The search concerned 14 crystals with the rock-salt structure. A band gap of 8.063 eV, with a tolerance of 0.400 eV, was to be found, and the candidates were calculated one at a time at the G0W0@PBEsol level with VASP. The crystal structures had been relaxed beforehand with r2SCAN.

The table below gives the previously known mean atomic mass of each candidate.

| candidate | mean atomic mass (u) |
|---|---|
| KBr | 60 |
| BaS | 85 |
| TaC | 96 |
| LiF | 13 |
| LiCl | 21 |
| MgS | 28 |
| SrO | 52 |
| ScSe | 62 |
| LiH | 4 |
| NaBr | 51 |
| YN | 51 |
| NaCl | 29 |
| LiI | 67 |
| SrSe | 83 |

For crystals with the rock-salt structure, it was found earlier that the band gap is mostly smaller where the mean atomic mass is higher. This trend is used in selecting candidates.

A first calculation for NaBr gave 6.652 eV.

The value falls short of the target. Accordingly, NaCl, whose mean atomic mass is lower at 29 u, was calculated next and yielded 7.988 eV.

This crystal meets the tolerance and is recorded as the result of the search, which required two runs.